At what biaxial strain in the (0001) plane does the minimum direct gap of AlN (wurtzite) reach 3.913 eV, to within 0.020 eV? We answer this with calculations using PBEsol in Quantum ESPRESSO 7.5. Calculations are possible at -1, -0.5, 0, +0.5 and +1 %, but not at any setting in between.

At 0 %, the first calculation gives 4.076 eV.

This is too high. With only one run it is not clear which way to go, so a second run is made at +0.5 %. It gives 3.975 eV.

From a straight line through the two most recent points, the target lies near +0.81 %. At +1 %, the nearest available setting, the result is 3.874 eV.

Neither +0.5 % nor +1 % gives a result within the tolerance, even though the target of 3.913 eV lies between them and they are adjacent settings. The closest result is that of +1 %, namely 3.874 eV, and a linear estimate places the target at about +0.81 %.